The biaxial strain in the (0001) plane is sought at which the strain normal to the plane of MgZn3O4 (P3m1) reaches −2.434 %, within 0.200 %. This is answered by calculations with LDA in CP2K. Only the settings -2, -1, +1 and +2 % are available for runs.

At −1 %, a first value of 1.016 % is obtained.

+1 % is chosen next. The reason is that the current value is too high and a crystal that is stretched in a plane usually gets thinner across it. The run at +1 % gives −1.161 %.

From a linear estimate, the target is expected near +2.2 %. So +2 % is used, as the closest setting. The result is −2.295 %.

The target of −2.434 % is therefore reached within the tolerance. The search stops here.